Our candidates are 12 crystals of three elements. The goal is an effective electron mass of 0.12 mₑ, within 0.03 mₑ. Each calculation uses r2SCAN+rVV10 in the unnamed code and covers one crystal.

We already know the minimum direct gap of each candidate from earlier calculations:

| candidate | structure | minimum direct gap (eV) |
|---|---|---|
| Hf3SnS8 | P-3m1 | 2.065 |
| AlInP2 | R3m | 1.947 |
| ZnPbF4 | Cmc2_1 | 5.399 |
| MgGa2Se4 | R-3m | 0.785 |
| HgPbI4 | R-3m | 1.873 |
| K2PtCl4 | P4/mmm | 2.118 |
| MgTiO3 | R3c | 4.058 |
| Zn2TeSe | P3m1 | 0.998 |
| Pt2SnS6 | P-3m1 | 1.398 |
| HfSeS | P-3m1 | 1.287 |
| Ca2PtO4 | Pbam | 1.764 |
| Ga3SeS2 | C2/m | 1.781 |

Among crystals of three elements, a larger minimum direct gap mostly goes with a larger effective electron mass, according to earlier results. That helps us pick the next candidate.

We begin with MgTiO3 and get 1.86 mₑ. This is too high, so we go to a crystal with a smaller minimum direct gap. That is MgGa2Se4, with 0.785 eV. Its result is 0.14 mₑ. This is the crystal we were looking for.